Volume per atom of YCu (CsCl type) as a function of pressure

The aim is to set the pressure so that YCu (CsCl type) reaches a volume per atom of 19.81 Å³, to within 0.05 Å³. Calculations with PBEsol in VASP are used for this. Only a fixed set of settings is allowed: 0, 1, 2, 3 and 4 GPa.

To begin, we take 0 GPa. This yields 20.06 Å³. The current value is too high. It is known that pressure lowers the volume per atom. This points towards 1 GPa, which gives 19.82 Å³. That lies within the tolerance. The search is complete after two runs.